The task is to find the biaxial strain in the (0001) plane at which the net spin moment per atom of Co3RuSi4 (R3) reaches 0.178 μB, within 0.006 μB. r2SCAN+rVV10 calculations in the unnamed code provide the answer. A prior PBE relaxation fixes the structures used here. The available runs cover -2, -1, 0, +1 and +2 % and no settings in between.

The search begins at +2 %, which gives 0.271 μB. The search opens at the extreme end of the range, and the result there is too high. That leaves settings on one side only. We run 0 % next and obtain 0.161 μB.

The runs at 0 % and +2 % enclose the target. A run at +1 %, between the two, yields 0.180 μB. That meets the target of 0.178 μB within the tolerance, and the search stops. Between the calculated points, the value reaches exactly 0.178 μB at roughly +0.89 %.